**Tuning the minimum direct gap of WN2 (P6_3/mmc) through the strain along [0001] under uniaxial stress**

This section searches for the strain along [0001] under uniaxial stress at which WN2 (P6_3/mmc) has a minimum direct gap of 2.74 eV, within 0.02 eV. The runs use PBE0@PBE in GPAW. All structures were first relaxed with PBE, and these relaxed structures were used here. The data set covers -2.4, -1.2, 0, +1.2 and +2.4 % and no intermediate settings.

A first calculation at 0 % yields 2.85 eV. At this point the value is too high. To find out which way to go, a run at -1.2 % is added, and it gives 2.74 eV. Since this lies within the tolerance of the target, no further runs are needed.